### Which biaxial strain in the (010) plane gives Ga4GeO8 (C2/m) the wanted volume per atom

GFN1-xTB calculations in tblite are used to find the biaxial strain in the (010) plane that gives Ga4GeO8 (C2/m) a volume per atom of 11.77 Å³. A result within 0.03 Å³ counts as a match. The choice of setting is limited to -2, -1, 0, +1 and +2 %.

The first run, at 0 %, gives 11.52 Å³.

A value that is too low calls for a change of setting. It is known that stretching a crystal usually gives it more volume. This points to +1 %. With +1 %, the value is 11.68 Å³.

A linear estimate from the last two runs puts the target near +1.6 %. The run is made at +2 %, the closest available setting. The result is 11.84 Å³.

+1 % and +2 % are neighbouring settings. The target of 11.77 Å³ lies between their results. Neither result is within the tolerance. The closer one is +2 %, with 11.84 Å³. A straight line between the two results reaches 11.77 Å³ at about +1.6 %.